### Locating the biaxial strain in the (001) plane at which ZnAg2GeS4 (I-4) attains a prescribed mean nearest-neighbour distance

For ZnAg2GeS4 (I-4), the aim is to find the biaxial strain in the (001) plane at which the mean nearest-neighbour distance comes to 2.324 Å within 0.001 Å. Calculations with LDA, carried out in SIESTA, settle the matter. The calculations, however, can be carried out only at the settings -1.5, -0.75, 0, +0.75 and +1.5 %, and the answer must therefore be sought among these values.

At 0 %, the starting point, the result is 2.318 Å.

It is known that stretching a crystal usually moves its atoms apart. With the current value too low, this fixes the side on which the search must continue, and the run with +0.75 % returned 2.321 Å.

A linear estimate from the last two results places the target at about +1.50 %, so the next run is made at +1.5 %, the closest setting available, and gives 2.324 Å.

This meets the target 2.324 Å within the tolerance, which concludes the search after three runs.